Task: among 11 crystals that contain tungsten, find one with a phonon-limited resistivity at 300 K of 16.7 μΩ cm, within 1.0 μΩ cm. Each candidate is calculated in turn with r2SCAN in the unnamed code.

Earlier calculations give the Drude plasma energy of each candidate. The table lists them.

\begin{tabular}{lrr}
\hline
candidate & structure & Drude plasma energy (eV) \\
\hline
WMo & CsCl type & 7.352 \\
TaWC & P3m1 & 5.827 \\
AgW3 & Cu3Au type & 6.408 \\
TaWMoAs3 & R3 & 4.385 \\
CuW & P4/mmm & 7.237 \\
PtWGe2 & Heusler & 5.139 \\
TaWMoN3 & R3 & 6.101 \\
TiAlIrW & F-43m & 4.872 \\
AlWMoC & P3m1 & 4.226 \\
TaVRuW & F-43m & 3.239 \\
TaWMoP3 & R3 & 4.884 \\
\hline
\end{tabular}

Among crystals that contain tungsten, earlier results link Drude plasma energy and phonon-limited resistivity at 300 K. A higher Drude plasma energy mostly means a lower phonon-limited resistivity at 300 K. We pick candidates on that basis.

The calculation for TaWMoAs3 comes first. It gives a phonon-limited resistivity at 300 K of 22.1 μΩ cm.

This is too high, so we need a higher Drude plasma energy. TaWMoP3 has 4.884 eV. Its result is 16.5 μΩ cm.

This crystal fits. The search stops here.